Which of 15 crystals of space group Cm that contain silicon has a formation energy of -0.530 eV/atom, within 0.100 eV/atom? Calculations with PBEsol in Quantum ESPRESSO answer this, one candidate at a time.

For each of the candidates, the mean nearest-neighbour distance has been determined in previous calculations. The values are as follows.

| candidate | mean nearest-neighbour distance (Å) |
|---|---|
| Si2Ge3Sn | 2.428 |
| Si5Ge3Sn4 | 2.469 |
| Si5GePb2 | 2.459 |
| Ga2SiGeO7 | 1.722 |
| BaSrCd4Si4 | 2.736 |
| Al2SiGeO7 | 1.706 |
| Hf2Si3GeN8 | 1.864 |
| ZnSiO3 | 1.740 |
| ZnCdSi2O6 | 1.825 |
| SnSiO3 | 1.797 |
| In2SiGeO7 | 1.762 |
| GeSiC2 | 1.904 |
| Ni7PdSi8 | 2.279 |
| SiSn2C | 2.194 |
| Si2GeC | 2.023 |

Previous calculations on crystals of space group Cm that contain silicon indicate that the formation energy is mostly higher where the mean nearest-neighbour distance is larger. This relation, limited to crystals of space group Cm that contain silicon, is used to choose the next candidate.

The search starts with Al2SiGeO7, and the result is -2.615 eV/atom. To raise the result, a crystal with a larger mean nearest-neighbour distance is chosen, namely Ni7PdSi8 at 2.279 Å, and it yields -0.565 eV/atom. That agrees with -0.530 eV/atom within the tolerance, so this crystal is the one we were looking for.